At which biaxial strain in the (001) plane does the minimum direct gap of HfO2 (I4_1/amd) reach 5.03 eV, within 0.02 eV? Calculations with PBE in VASP 6.6.1 answer this. Runs could be performed at -3, -2, -1 and 0 % and at no other settings.

The first run, at 0 %, gives 4.68 eV. With the first run placed at the extreme end of the range and its result too low, the search could only move in one direction. -1 % was therefore tried next, giving 4.79 eV. On a straight line through the two latest results, the target falls at about -3.2 %, and the run at -3 %, the nearest available setting, gives 5.03 eV. Since this is within the tolerance of the target value, the search was complete after three runs.